Tuning the minimum direct gap of BeTeO4 (I-4) by shear strain between [100] and [001]

Runs with LDA in GPAW search for the shear strain between [100] and [001] that brings the minimum direct gap of BeTeO4 (I-4) to 3.17 eV, within 0.01 eV. These calculations used structures already relaxed with r2SCAN. At 0, +1.8, +3.6 and +5.4 % a run is possible, and at no other setting.

At 0 %, the first result is 3.23 eV. Already at an end of the range, the first run gave a value that is too high. That leaves settings on one side only. Next is +1.8 %, which gives 3.20 eV.

Drawing a straight line through the last two results puts the target at about +3.6 %. The run at +3.6 %, the nearest setting, gives 3.16 eV. Here the search ends, since the result is within the tolerance.